This section finds the pressure at which the lattice parameter c of ZrTaSiGe (Pmm2) comes to 4.7246 Å, within 0.0100 Å, using calculations with MS2 in VASP 6.6.1. Calculations are available only at 0, 4, 8 and 16 GPa.

The first run, at 16 GPa, gives 4.5495 Å.

The value found up to this point is too low. Pressure usually shortens the lattice parameters, so the search moves to 8 GPa, where the result is 4.6554 Å.

Drawing a straight line through the last two results puts the target near 2.8 GPa. The run is made at 4 GPa, the nearest available setting, and gives 4.7211 Å.

The result is within the tolerance, and with that the search is complete after three runs.

The following table gives every run mentioned above, listed in the order they were made.

```
pressure (GPa)	c (Å)
16	4.5495
8	4.6554
4	4.7211
```